The question addressed is which strain along [010] under uniaxial stress gives SiGe2SnO8 (Cmmm) a minimum direct gap of 3.850 eV to within 0.008 eV. The answer comes from a series of HSE06@PBE calculations in GPAW. The structures used here were relaxed beforehand with r2SCAN, a separate method from the one used for the properties. The available settings are -1.6, -0.8, 0, +0.8 and +1.6 %, and runs at any other setting are not possible.

A first calculation at 0 % yields 3.770 eV.

The value lies below the target. Since one run alone does not reveal the direction, a second run is made at +0.8 %, which gives 3.731 eV.

Drawing a straight line through the two most recent results puts the target near −1.64 %, so the next run uses the closest available setting, −1.6 %, and obtains 3.847 eV.

This result lies within the tolerance around the target of 3.850 eV, so the search stops here after three runs.